Candidates among crystals of three elements for a set minimum direct gap

The target is a minimum direct gap of 3.2 eV with a tolerance of 0.2 eV, among 11 crystals of three elements. Calculations use GLLB-SC in GPAW, one candidate at a time. The calculations start from structures that had already been relaxed with r2SCAN.

The candidates and their known mean atomic masses:

| candidate | structure | mean atomic mass (u) |
|---|---|---|
| ZnCd4Te5 | Imm2 | 115.3 |
| SrGa2Se4 | Cccm | 77.6 |
| Zr3HfO8 | Pmm2 | 48.3 |
| KSn2I5 | I4/mcm | 113.9 |
| K2PdCl4 | P4/mmm | 46.6 |
| Ga2InAs3 | Cmc2_1 | 79.8 |
| HfSnO4 | I4_1/amd | 60.2 |
| SnSiO4 | Pmma | 35.1 |
| YOF | R-3m | 41.3 |
| SiGeO4 | Fmmm | 27.5 |
| ScAlN2 | R3m | 25.0 |

In earlier results on crystals of three elements, the minimum direct gap was mostly smaller for those with a higher mean atomic mass. This trend guides the choice.

1. The search starts with ScAlN2, which yields 5.6 eV.
2. Since the value exceeds the target, we pick HfSnO4, with a higher mean atomic mass of 60.2 u. Its result is 5.0 eV.
3. The result lies above the target. A crystal with a higher mean atomic mass comes next, Ga2InAs3 (79.8 u), and gives 0.6 eV.
4. The last two results, joined by a straight line, point to a mean atomic mass of roughly 68.2 u. Among those left, SrGa2Se4 is closest at 77.6 u, and its result is 3.3 eV.

This crystal is the match, and the search concludes.